For AgBr (rock salt), the share of Ag replaced by Na required to bring the lattice parameter a to 5.7686 Å, within 0.0100 Å, was established by a series of PET-OMAD-S calculations with UPET. Only the settings 0, 50, 75 and 100 % could be sampled in the calculations.

The first calculation, performed at 75 %, yielded 5.8399 Å.

As the result exceeded the target and one run does not indicate the direction, a second calculation was performed at 50 %, yielding 5.7717 Å.

This result agrees with the target within the tolerance, so that no further runs were required.